**Candidates for a target mean nearest-neighbour distance among crystals that contain scandium**

Which of 10 crystals that contain scandium has a mean nearest-neighbour distance of 2.72 Å within 0.03 Å? Candidates are calculated one at a time with r2SCAN in VASP. The table below gives the mean atomic mass of every candidate, which is known beforehand.

| candidate | structure | mean atomic mass (u) |
|---|---|---|
| Sc2Ir | I4/mcm | 94 |
| ScAl2InN4 | Pm | 34 |
| ScGa5N6 | R3 | 40 |
| YSc2In2N5 | I4/mmm | 48 |
| LuScTa2O8 | C2 | 59 |
| YScN2 | C2/m | 40 |
| Sc2TaN3O | Immm | 47 |
| LuSc3N4 | P-43m | 46 |
| ScRhTe | half-Heusler | 92 |
| YScGa2N4 | I-4 | 41 |

For crystals that contain scandium, earlier results show that those with a higher mean atomic mass mostly have a larger mean nearest-neighbour distance. The next candidate is chosen on this basis.

1. Starting with Sc2Ir, the calculated mean nearest-neighbour distance is 2.78 Å.
2. The result is above the target, so the next candidate has a lower mean atomic mass: ScRhTe, at 92 u. It gives 2.72 Å.

This crystal satisfies the requirement, so no further candidates are checked. Total: two runs.